Here the aim was an electron affinity of 4.64 eV, within 0.10 eV, among 10 single layers. Each candidate was calculated in turn at the TPSS level in VASP. Structural relaxation had been carried out beforehand with rev-vdW-DF2. Below, the candidates are listed together with their band gap, taken from earlier calculations.

```json
[
  {"candidate": "TlAuI4", "band gap (eV)": 0.811},
  {"candidate": "CrBr3", "band gap (eV)": 1.867},
  {"candidate": "BN", "band gap (eV)": 4.811},
  {"candidate": "SnSb2Te4", "band gap (eV)": 0.665},
  {"candidate": "WMoS4", "band gap (eV)": 1.782},
  {"candidate": "Sb2Se3", "band gap (eV)": 0.873},
  {"candidate": "CoCl2", "band gap (eV)": 0.992},
  {"candidate": "GeS", "band gap (eV)": 1.694},
  {"candidate": "WTe2", "band gap (eV)": 1.118},
  {"candidate": "GeSn3O4", "band gap (eV)": 2.910}
]
```

Earlier results for single layers show that those with a larger band gap mostly have a smaller electron affinity, and this trend guided the choice of candidates.

The first candidate, CoCl2, gives an electron affinity of 5.59 eV. Next, CrBr3 was chosen for its larger band gap of 1.867 eV, since the previous value was too high. It yields 4.62 eV. The search among crystals stopped here, with the sought crystal identified after two runs.